# Finding the strain along [1-100] under uniaxial stress that gives SiC (R3m) a chosen mean nearest-neighbour distance

Which strain along [1-100] under uniaxial stress gives SiC (R3m) a mean nearest-neighbour distance of 1.883 Å? The tolerance is 0.001 Å. Runs with PET-MAD-S 1.6+D3(BJ) in UPET settle this. Runs are available only at the following settings: -1, -0.5, 0, +0.5 and +1 %.

The search starts at -1 %. The value there is 1.870 Å. It is known that stretching a crystal usually moves its atoms apart. The value reached so far is too low. The next run therefore uses -0.5 %. Its result is 1.875 Å. Drawing a straight line through the last two results gives about +0.30 %. The closest setting available is +0.5 %. It yields 1.881 Å. A linear estimate from the last two runs puts the target near +0.83 %. The run is made at +1 %, the closest setting. The result is 1.883 Å. This is close enough to the target. No further runs are needed.

Table of runs, in order of calculation:

| strain (%) | mean nearest-neighbour distance (Å) |
|---|---|
| -1 | 1.870 |
| -0.5 | 1.875 |
| 0.5 | 1.881 |
| 1 | 1.883 |